NaNbN2 (R-3m): the lattice parameter a as a function of the share of Na replaced by Li

For NaNbN2 (R-3m), the lattice parameter a is to be brought to 3.119 Å, within 0.002 Å, by varying the share of Na replaced by Li. Calculations with MACE-MPA-0 in MACE supply the values. No setting other than 0, 25, 50, 75 and 100 % is available for a run.

At 25 %, the starting point, the result is 3.152 Å. This is too high, and one run does not show which direction to take. A second run at 0 % gives 3.163 Å. The change was in the wrong direction. A run at 75 %, on the other side, gives 3.134 Å. The target has not yet been reached in this direction, so 100 %, further along, is tried next and gives 3.120 Å. This is within the tolerance, and the search ends.